### Crystals that contain gadolinium selected by longitudinal speed of sound

Calculations with PBEsol in the unnamed code, carried out for one candidate at a time, are used to find which of 8 crystals that contain gadolinium has a longitudinal speed of sound of 4.89 km/s within 0.06 km/s.

Already known for all candidates is the mean atomic mass, shown in the table below.

```
candidate  structure  mean atomic mass (u)
GdGaO3          C2/m                 54.99
Gd4BiSbO4     P4/mmm                102.37
GdAs       rock salt                116.09
GdP        rock salt                 94.11
GdBi       rock salt                183.12
Gd2O3          P-4m2                 72.50
GdAg       CsCl type                132.56
GdSb       rock salt                139.50
```

For crystals that contain gadolinium, previous results show a lower longitudinal speed of sound in most cases where the mean atomic mass is higher. This relation directs the search.

GdGaO3 is taken first and gives 5.66 km/s. This is too high, so a crystal with a higher mean atomic mass is taken next: GdP, whose mean atomic mass is 94.11 u. It gives 4.85 km/s. The result matches the target of 4.89 km/s within the tolerance, so this is the crystal that was looked for.